### Search over biaxial strain in the (001) plane for a chosen band gap of Sr2HfTiO6 (Fm-3m)

Calculations with PBEsol in VASP were used to find at which biaxial strain in the (001) plane the band gap of Sr2HfTiO6 (Fm-3m) came to 2.378 eV, within 0.008 eV. Only the settings 0, +0.8, +1.6 and +2.4 % were open to calculation.

The run at 0 % came first and gave 2.491 eV. At the outermost setting, the first run had returned a value above the target. The search continued on the one remaining side with +1.6 %, which gave 2.376 eV. With this value inside the tolerance, the search was complete after two runs.